We seek, among 10 crystals of three elements, a crystal whose effective hole mass equals 0.33 mₑ to within 0.06 mₑ. Each candidate is computed in turn with r2SCAN in Quantum ESPRESSO 7.5. Geometry relaxation had been carried out with PBEsol before these calculations.

Earlier calculations give the band gap of each candidate, as listed below.

```
candidate,structure,band gap (eV)
RbK5I6,C2/m,4.6
B2CS,R3m,1.2
NaAgBr2,P4/mmm,1.5
MgCd2S3,P3m1,2.0
LaIO,P4/nmm,4.3
BaMg2P2,P-3m1,1.5
HfSiC2,P6_3mc,1.2
NaLiH2,P4/mmm,4.4
Na3ClO,Pm-3m,2.7
Ba2RuH6,Fm-3m,2.2
```

The choice of candidates relies on a trend from earlier results for crystals of three elements: a larger band gap mostly goes with a larger effective hole mass.

The first candidate, MgCd2S3, gives an effective hole mass of 0.45 mₑ. A smaller band gap is needed, and NaAgBr2 (1.5 eV) is calculated next, returning 0.60 mₑ. Against expectation, NaAgBr2 moves the result away from the target, so more than band gap is at work. The search proceeds. Next is B2CS, whose band gap of 1.2 eV is smaller. Its result is 0.39 mₑ. Matching the target of 0.33 mₑ, this crystal is the one sought, found after three runs.